Among 10 crystals of space group Cm, a crystal with a transverse speed of sound of 2.24 km/s within 0.08 km/s is sought. The transverse speed of sound is obtained for one candidate after another from MACE-MPA-0 calculations in MACE 0.3.16. The table below lists the mean nearest-neighbour distance of each candidate, as known from earlier calculations.

| candidate | mean nearest-neighbour distance (Å) |
|---|---|
| Al6Sb5As | 2.6165 |
| CdCoSe2 | 2.4482 |
| MgCo5O6 | 1.9950 |
| CrMoCN | 1.9631 |
| GaBi2SbTe6 | 2.9136 |
| Si3Ge3Sn2 | 2.4543 |
| PtIr7SiGe7 | 2.4713 |
| YScAsTe | 2.8201 |
| GaIn2As2P | 2.5147 |
| Al4PN3 | 1.9725 |

Previous results for crystals of space group Cm suggest that a larger mean nearest-neighbour distance is mostly accompanied by a lower transverse speed of sound. The next candidate is chosen on this basis.

For Si3Ge3Sn2, the first candidate, the calculated transverse speed of sound is 2.54 km/s. With the result too high, a candidate with a larger mean nearest-neighbour distance is selected, namely GaIn2As2P at 2.5147 Å. It yields 2.28 km/s. This crystal meets the target of 2.24 km/s within the tolerance and is the one sought.